**Locating a required band gap among crystals of space group Pm that contain sulfur**

With PBEsol in Quantum ESPRESSO, 9 crystals of space group Pm that contain sulfur are calculated one at a time until a band gap within 0.1 eV of 1.8 eV is found.

The table below lists the mean nearest-neighbour distance of each candidate, taken from earlier calculations.

| candidate | mean nearest-neighbour distance (Å) |
|---|---|
| Ba3PbS4O12 | 1.76 |
| Ga4TeSeS2 | 2.38 |
| Mg5Cd2Hg3TeSeS8 | 2.50 |
| La8Se3S3N4 | 2.57 |
| Zn2Cd4Se3S3 | 2.46 |
| ZnHgS2O8 | 1.60 |
| In4TeSeS2 | 2.60 |
| Al4TeSeS2 | 2.36 |
| CdGeS2 | 2.51 |

Earlier results for crystals of space group Pm that contain sulfur show that those with a larger mean nearest-neighbour distance mostly have a smaller band gap. This guides the choice of candidates.

1. The search starts with Ba3PbS4O12, which gives 4.2 eV.
2. The result exceeds the target. The next candidate therefore has a larger mean nearest-neighbour distance: Zn2Cd4Se3S3 (2.46 Å), which gives 0.8 eV.
3. Estimate (straight line through the last two results): mean nearest-neighbour distance about 2.25 Å. Nearest remaining: Al4TeSeS2 (2.36 Å). Result: 1.5 eV.

No crystal was found to meet the target of 1.8 eV. According to the rule governing the search and the values obtained so far, the required mean nearest-neighbour distance lies between 1.76 Å and 2.36 Å, and none of the untried candidates lies within that span. Closest recorded value: 1.5 eV, for Al4TeSeS2.